The minimum direct gap of crystals that contain magnesium and the search for a target value

Among 10 crystals that contain magnesium, we search for one with a minimum direct gap of 5.03 eV within 0.10 eV, calculating each candidate separately with revTPSS in VASP. The crystal structures had been relaxed with r2SCAN before these calculations. Each candidate's mean atomic mass is known in advance and is given in the following table.

| candidate | structure | mean atomic mass (u) |
|---|---|---|
| Mg2SiH2O5 | Imm2 | 15.87 |
| Mg3ZnO4 | Cmmm | 25.29 |
| MgS | P6_3mc | 28.18 |
| Mg4Hg2Te4SeS | C2 | 93.32 |
| Mg3Al2N4 | C2/c | 20.32 |
| MgSnTeSe | Ima2 | 87.40 |
| Mg2Cd4Se3S3 | P3m1 | 69.28 |
| MgCdC2S6 | R-3 | 35.31 |
| Mg3Zn5S8 | Pm | 41.02 |
| Mg5ZnO6 | P2/m | 23.57 |

The choice was guided by earlier results for crystals that contain magnesium, among which those with a higher mean atomic mass mostly have a smaller minimum direct gap.

MgS is calculated first, with a result of 3.69 eV.

Since the value is too low, the next candidate is Mg2SiH2O5, with a lower mean atomic mass of 15.87 u. Its result is 4.96 eV.

This is within the tolerance, and the search ended after two runs with this crystal.